Worked exercise: screening crystals that contain tin for a given minimum direct gap

The exercise asked which of 11 crystals that contain tin had a minimum direct gap of 1.50 eV, within 0.20 eV. The minimum direct gap was calculated with r2SCAN in GPAW 26.7.0, one candidate at a time.

Before the search, we gathered the formation energy of each candidate from earlier calculations:

| candidate | formation energy (eV/atom) |
|---|---|
| Tl2SnBr6 (Fm-3m) | -1.02 |
| YVNi2Sn2 (R3m) | -0.45 |
| Si2SnO6 (C2) | -2.44 |
| Si3SnO8 (P3m1) | -2.46 |
| CdCu2SnTe4 (I-42m) | -0.28 |
| HfSiGe2Sn4O16 (Fmmm) | -2.13 |
| ZnCuAgSnS4 (I-4) | -0.54 |
| Si5Sn (Imm2) | 0.07 |
| BaAl2SnO6 (I-42m) | -2.53 |
| Si5Ge3Sn2 (Cm) | 0.07 |
| CsSnF3 (R3c) | -2.67 |

Among crystals that contain tin, earlier results showed that the minimum direct gap was mostly smaller where the formation energy was higher. The search followed this trend.

The search started with CdCu2SnTe4. Its minimum direct gap was 0.18 eV.

The last value fell short of the target, so Tl2SnBr6, with its lower formation energy of -1.02 eV/atom, was calculated next, giving 1.54 eV.

This crystal met the target within the tolerance, and the search ended after two runs.